A prescribed mean nearest-neighbour distance for AlGaInP3 (P3m1) and the strain along [0001] under uniaxial stress required to reach it

The aim is to find the strain along [0001] under uniaxial stress that brings the mean nearest-neighbour distance of AlGaInP3 (P3m1) to 2.397 Å, within 0.001 Å. This is done by a sequence of calculations with LDA in GPAW 26.7.0. The settings open to calculation are restricted to 0, +0.8, +1.6 and +2.4 %.

A first calculation is made at +0.8 %, giving 2.383 Å.

The value obtained so far is too low. Since stretching a crystal usually moves its atoms apart, the next run is made at +2.4 %, which gives 2.397 Å.

The deviation from the target of 2.397 Å is within the tolerance, so the search stops here, after two runs in all.